## Finding a target density among crystals with the cubic Laves structure that contain lead

The question here is which of 8 crystals with the cubic Laves structure that contain lead reaches a density of 7.5 g/cm³, within 0.3 g/cm³. Candidates are calculated one after the other with PBE, using VASP.

The search uses the mean atomic mass of each candidate, already known and given in this table.

\begin{tabular}{lr}
\hline
candidate & mean atomic mass (u) \\
\hline
IrPb2 & 202.2 \\
Pb2Cl & 149.9 \\
Au2Pb & 200.4 \\
Ir2Pb & 197.2 \\
TlPb2 & 206.3 \\
Sn2Pb & 148.2 \\
HfPb2 & 197.6 \\
SrPb2 & 167.3 \\
\hline
\end{tabular}

Among crystals with the cubic Laves structure that contain lead, earlier results suggest that a higher mean atomic mass mostly goes with a higher density. The search uses this to choose the next candidate. The search starts with Au2Pb, whose density turns out to be 15.0 g/cm³. The last result is too high, so a crystal with a lower mean atomic mass is next: Pb2Cl, whose mean atomic mass is 149.9 u. It gives 7.8 g/cm³. This crystal fits the search, and no further candidates are needed.